The question is at which share of S replaced by Te the density of GeS (rock salt) reaches 5.810 g/cm³, within 0.090 g/cm³. I answered it with PET-MAD-S 1.6 calculations in UPET 0.3.1. I can only run it at 0, 25, 50, 75 and 100 %.

I started at 50 %. That gives 5.365 g/cm³. The value is below the target. With a single run the direction is unclear, so I tried 0 %. That gives 4.370 g/cm³. Drawing a straight line through the last two points puts the target near 72 %. The nearest setting I can use is 75 %. It gives 5.825 g/cm³. This is close enough to 5.810 g/cm³. The search ends after three runs.

I have put every run in the table below, in order.

```
share replaced (%),density (g/cm³)
50,5.365
0,4.370
75,5.825
```